Using r2SCAN in GPAW, we calculate the Fermi velocity of 13 crystals of space group Pmmm one by one until one reaches 7.8 ×10⁵ m/s, within 0.1 ×10⁵ m/s. All structures were first relaxed with PBEsol. Only then were the listed properties calculated, with a different method.

Each candidate's mean atomic mass is known from the start and appears in the following table.

```
candidate  mean atomic mass (u)
ScZrGa2                      69
Fe2NiPt                      91
ZrNbSi2                      60
TiTaAl2                      71
Ti2HgSn                     104
FeCoNiPt                     92
V2GePb                       95
ScVAl2                       37
V2SiGe                       51
Ti2AlGa                      48
TaW2Mo                      161
TaNbW2                      160
Ta2AlGa                     115
```

To choose among the candidates, we use what earlier results for crystals of space group Pmmm show: a higher mean atomic mass mostly comes with a higher Fermi velocity.

The first calculation, for Ta2AlGa, gives a Fermi velocity of 6.3 ×10⁵ m/s. That is too low, so the next candidate has a higher mean atomic mass: TaNbW2, with 160 u. It gives 6.5 ×10⁵ m/s. Since the result lies below the target, we turn to a crystal with a higher mean atomic mass. This is TaW2Mo, at 161 u, and it gives 7.8 ×10⁵ m/s. This is close enough to 7.8 ×10⁵ m/s, so this crystal is the answer to the search.